PBEsol calculations in GPAW, one candidate at a time, seek a mean nearest-neighbour distance of 1.9853 Å (within 0.0400 Å) among 11 crystals that contain iridium.

Known mean atomic mass of the candidates:

| candidate | structure | mean atomic mass (u) |
|---|---|---|
| IrO2 | I4_1/amd | 74.74 |
| Al3Ir | C2/m | 68.29 |
| Al6CoCu4Ir | P2/m | 55.60 |
| La3Ir2 | R-3 | 160.23 |
| TaIr2Mo | P4/mmm | 165.34 |
| Co5Ir3 | Cmm2 | 108.92 |
| CaIrSi3 | I4mm | 63.31 |
| TaNbIr4Mo2Si4 | Pm | 112.25 |
| PdIrGe | P6_3/mmc | 123.76 |
| La2IrSn4 | Amm2 | 134.98 |
| IrWO5 | Amm2 | 65.15 |

For crystals that contain iridium, earlier results link a higher mean atomic mass mostly to a larger mean nearest-neighbour distance. The search uses this to choose candidates. The first candidate is TaIr2Mo, with a mean nearest-neighbour distance of 2.7411 Å. Since the value is too high, the search moves to a lower mean atomic mass: IrO2 (74.74 u), giving 1.9725 Å. With the result inside the tolerance of the target, this crystal is the one sought. The search took two runs.